Ca4Bi2O (I4/mmm), band gap. Want 2.00 eV, within 0.01 eV. Will scan shear strain between [001] and [110]. PBE0 calculations in the unnamed code. Note on geometry. Relaxed earlier with HSE06, a different method. Settings are limited to 0, +2.25, +4.5 and +6.75 %. Other values cannot be run.

First calculation at 0 % gives 2.14 eV. Too high at the first run, which sat at the edge of the settings. So we can only go one way. The next run uses +4.5 %. Result: 2.01 eV. This is within the tolerance of the target. The search ends.